Which of 10 crystals of space group P6_3/mmc has a density of 4.319 g/cm³, within 0.300 g/cm³? We calculate the density for one candidate at a time, with PBE in VASP.

We already know the mean atomic mass for each candidate:

```json
[
  {"candidate": "TiP", "mean atomic mass (u)": 39.4},
  {"candidate": "ZrCuPb", "mean atomic mass (u)": 120.7},
  {"candidate": "HfRe2", "mean atomic mass (u)": 183.6},
  {"candidate": "Li2Ti", "mean atomic mass (u)": 20.6},
  {"candidate": "MnSi", "mean atomic mass (u)": 41.5},
  {"candidate": "TiPd3", "mean atomic mass (u)": 91.8},
  {"candidate": "NbC", "mean atomic mass (u)": 52.5},
  {"candidate": "CoCuSn", "mean atomic mass (u)": 80.4},
  {"candidate": "Sc2GaFe3", "mean atomic mass (u)": 54.5},
  {"candidate": "CsMgCl3", "mean atomic mass (u)": 52.7}
]
```

For crystals of space group P6_3/mmc, earlier results link the two properties: when the mean atomic mass is higher, the density is mostly higher. We choose candidates with this in mind.

Candidate one is NbC. The calculation gives 6.598 g/cm³.

We need a lower value, so we move to a lower mean atomic mass. Li2Ti has 20.6 u and gives 1.995 g/cm³.

A straight line through the two latest results points to a mean atomic mass near 36.7 u. The remaining candidate closest to this is TiP (39.4 u). The calculation yields 4.223 g/cm³.

So this crystal is the one we want. The search ends.